Which of 14 crystals of space group P3m1 that contain phosphorus has a minimum direct gap of 2.01 eV, within 0.08 eV? The minimum direct gap is calculated with PBE0 in PySCF, one candidate at a time. Structural relaxation preceded these calculations and was carried out with PBEsol.

For every candidate, the mean atomic mass is known in advance, as listed here.

| candidate | mean atomic mass (u) |
|---|---|
| Al3P2N | 26.15 |
| In3AsP2 | 80.22 |
| AlB2PN2 | 17.93 |
| AlIn2AsP2 | 65.58 |
| AlGa2SbP2 | 58.36 |
| Al3SbP2 | 44.11 |
| GaIn2AsP2 | 72.71 |
| AlGa2InP4 | 50.64 |
| Al3As2P | 43.63 |
| Ga2AsP | 61.34 |
| AlBSbP | 47.63 |
| InB2PN2 | 32.57 |
| In3As2P | 87.55 |
| GaB2PN2 | 25.06 |

Earlier results for crystals of space group P3m1 that contain phosphorus show that a higher mean atomic mass mostly comes with a smaller minimum direct gap. This trend guides the choice of candidates. The search starts with Ga2AsP, which gives 2.31 eV. With the result too high, the search turns to a higher mean atomic mass. GaIn2AsP2, with 72.71 u, gives 1.29 eV. From a straight line through the last two results, the target corresponds to a mean atomic mass of about 64.68 u. The nearest candidate left is AlIn2AsP2, with 65.58 u. It gives 2.07 eV. The search ends here, since this crystal meets the target within the tolerance.